### A search among crystals of space group Cm that contain arsenic for a given effective electron mass

Calculations with r2SCAN in VASP 6.6.1, one candidate at a time, are to find which of 11 crystals of space group Cm that contain arsenic has an effective electron mass of 0.041 mₑ within 0.010 mₑ.

The following table gives, for each candidate, the minimum direct gap obtained in earlier calculations.

```
candidate      minimum direct gap (eV)
Ga4As3P                          1.167
Ga5As4P                          1.189
In5AsP4                          0.809
B3SbAsP                          1.234
AlGa4As5                         1.247
In4AsP3                          0.815
AlGaIn2Sb2As2                    0.327
AlGaInAs3                        1.038
AlIn3AsP3                        1.391
Sc4AsN3                          1.753
AlGa2In3As6                      0.466
```

The choice is guided by earlier results for crystals of space group Cm that contain arsenic, in which the effective electron mass is mostly larger where the minimum direct gap is larger. The first candidate is In5AsP4, with an effective electron mass of 0.059 mₑ. Since the result is too high, AlGa2In3As6 is taken next, with its smaller minimum direct gap of 0.466 eV. It gives 0.039 mₑ. This is the crystal in question, and no further candidates need be examined.